### Screening crystals that contain lead for a target transverse speed of sound

Calculations with PET-MAD-S 1.6 in UPET are run on 11 crystals that contain lead in turn. The aim is a transverse speed of sound of 2.49 km/s. The tolerance is 0.05 km/s.

For each candidate, the mean nearest-neighbour distance is already known from earlier calculations. The table shows these values.

\begin{tabular}{lr}
\hline
candidate & mean nearest-neighbour distance (Å) \\
\hline
Si4Ge4Sn3Pb (P1) & 2.48 \\
Pb2SeS (C2/m) & 3.02 \\
SnPb3F8 (Pm-3m) & 2.53 \\
Si3Ge4Pb2C (R3m) & 2.33 \\
LaSnPb2 (P4/mmm) & 3.41 \\
MoPbO3 (cubic perovskite) & 2.16 \\
Zn2Pb2SbAsP2 (P1) & 2.48 \\
Li2MgPb (P6\_3/mmc) & 2.85 \\
SnPb2C3 (Imm2) & 2.22 \\
Au2Pb (cubic Laves) & 3.01 \\
Ge2PbS3 (P-3m1) & 2.77 \\
\hline
\end{tabular}

For crystals that contain lead, earlier results show a trend. Where the mean nearest-neighbour distance is larger, the transverse speed of sound is mostly lower. The choice of candidates follows this trend.

The first candidate is SnPb3F8. Its transverse speed of sound comes out as 1.81 km/s.

The target is higher than this result. The next choice is MoPbO3, whose mean nearest-neighbour distance is smaller, at 2.16 Å. It gives 2.48 km/s.

The sought crystal has been found. No further candidates are checked.